Which of 13 crystals that contain chromium has a formation energy within 0.090 eV/atom of -1.348 eV/atom? Candidates are calculated one by one with PBEsol in GPAW. For each candidate, the mean atomic mass is available in advance:

| candidate | mean atomic mass (u) |
|---|---|
| Cr6SiSnB (P-6) | 52.2 |
| CrPtO2 (R-3m) | 69.8 |
| HfCrMo2 (P2/m) | 105.6 |
| CrCdFeCo (F-43m) | 69.8 |
| CrFeNiPt (Pmm2) | 90.4 |
| Cr2WB3 (Cmcm) | 53.4 |
| SrCrO4 (P2_1/c) | 33.9 |
| CrNi5 (Cmmm) | 57.6 |
| Na2CrPdF7 (Imma) | 30.7 |
| Cr2CuAgO4 (C2/m) | 42.4 |
| Ta3NbCr2N6 (P3) | 68.6 |
| CrAu3 (Cu3Au type) | 160.7 |
| KCrAs2O7 (C2) | 32.1 |

For crystals that contain chromium, earlier results link a higher mean atomic mass with a higher formation energy in most cases. Candidates are picked on that basis. The first calculation, for Cr6SiSnB, yields a formation energy of -0.058 eV/atom. Since the value is above the target, a crystal with a lower mean atomic mass is chosen next. This is Na2CrPdF7 (30.7 u), which gives -2.239 eV/atom. Joining the two most recent results by a straight line indicates a mean atomic mass of about 39.5 u. Among those left, Cr2CuAgO4 (42.4 u) lies nearest and gives -1.356 eV/atom. This crystal meets the target, which ends the search.